**Finding the pressure that gives C (P6_3/mmc) a chosen shear modulus**

Our task is to find the pressure for which the shear modulus of C (P6_3/mmc) comes to 147.9 GPa, allowing a deviation of 1.0 GPa. The calculations are done with rev-vdW-DF2 in Quantum ESPRESSO. Keep in mind that the search is limited to the settings 0, 2, 4 and 8 GPa, because runs can only be carried out at these.

At 0 GPa, the starting point, the calculation yields 118.5 GPa.
We started at the edge of the range of settings. That result was too low, which left only the settings on one side as candidates. Of these, 4 GPa came next, with a result of 134.9 GPa.
The last two runs define a straight line, and it meets the target at about 7.2 GPa. Since 8 GPa is the nearest setting we can use, we run there and find 147.6 GPa.
That is close enough to the target of 147.9 GPa, and no further runs were needed. In total the search took three runs.